**Search among crystals of three elements for a target bulk modulus**

Candidates: 10 crystals of three elements. Wanted: a bulk modulus of 234 GPa, allowing 4 GPa. Each is calculated in turn with PET-OMAD-S in UPET. The candidates and their volumes per atom, known from earlier runs:

| candidate | volume per atom (Å³) |
|---|---|
| KZnF3 (cubic perovskite) | 13.3 |
| Ga5Bi3P2 (Imm2) | 26.3 |
| ZrV2B6 (R-3m) | 8.5 |
| Ga4As3P (P-43m) | 22.0 |
| Al8AsP7 (Cm) | 21.3 |
| MgCdO2 (Pmmn) | 11.3 |
| CsK3H4 (Pm-3m) | 24.8 |
| Si5GeSn2 (P1) | 23.5 |
| Ga2InP3 (Imm2) | 21.8 |
| In3As2P (Imm2) | 27.3 |

For crystals of three elements, a larger volume per atom has mostly gone with a lower bulk modulus in earlier results. This guides the choice here.

Began with Al8AsP7 and got 72 GPa. Too low, so next a crystal with a smaller volume per atom: ZrV2B6 (volume per atom 8.5 Å³), which gives 236 GPa. Match found: this is the crystal that was looked for. Search closed.